The question now is at which pressure the lattice parameter a of NbAl3 (I4/mmm) reaches 3.82 Å, to within 0.01 Å. I answer it with PBE calculations in VASP. I can only run the calculation at 0, 1.5, 3 and 6 GPa, so I will restrict the search to these settings.

To start, I take 1.5 GPa and get 3.84 Å.

I have a value that is too high. Because pressure usually shortens the lattice parameters, the next setting to try is 6 GPa, and it yields 3.80 Å.

The linear estimate from the last two runs is about 3.8 GPa. The nearest setting I can use is 3 GPa, and there I obtain 3.82 Å.

This is close enough to the target of 3.82 Å, and the search ends after three runs.